The task is to find, among 12 crystals of space group I4/mmm, a crystal whose density is 8.14 g/cm³, to within 0.20 g/cm³. Each candidate is calculated in turn with r2SCAN+rVV10 in the unnamed code. The mean atomic mass is already known for every candidate and is listed in the table below.

| candidate | mean atomic mass (u) |
|---|---|
| CsAgO | 86 |
| PrNi2Sb2 | 100 |
| Ni4CuSn2Sb | 82 |
| Sn3TeS2 | 91 |
| Ni4Sn2BiSb | 100 |
| Ca4Bi2O | 85 |
| Ca4P2O | 34 |
| Ba2SrCaTi4O12 | 39 |
| Ca4Sb2O | 60 |
| Sr2Ti2As2OF2 | 53 |
| NiPdSn | 95 |
| Ca4As2O | 47 |

Among crystals of space group I4/mmm, earlier results show a general pattern: where the mean atomic mass is higher, the density is mostly higher as well. This helps guide the search. We begin with Ca4P2O. Its density comes out as 2.64 g/cm³. As the value falls short of the target, a crystal with a higher mean atomic mass is chosen next. This is Sn3TeS2, at 91 u, and the result is 5.64 g/cm³. Below the target: a higher mean atomic mass is needed, and PrNi2Sb2, at 100 u, gives 8.27 g/cm³. Since the result lies within the tolerance of the target, this is the crystal we were searching for.